## Search over pressure for the volume per atom of WMoO6 (P4/mmm)

WMoO6 (P4/mmm), volume per atom. Want 13.212 Å³, within 0.040 Å³. Will scan pressure. PBEsol calculations in VASP. We can compute at 0, 5, 10 and 15 GPa and at no other settings.

First run at 0 GPa: 13.712 Å³. The result is too high. From physics, pressure lowers the volume per atom. So the search goes to 5 GPa. It gives 13.436 Å³.

By a straight line through the last two points, the target lies at about 9.1 GPa. The run at 10 GPa, the closest setting available, gives 13.188 Å³. This is within the tolerance of the target. The search ends.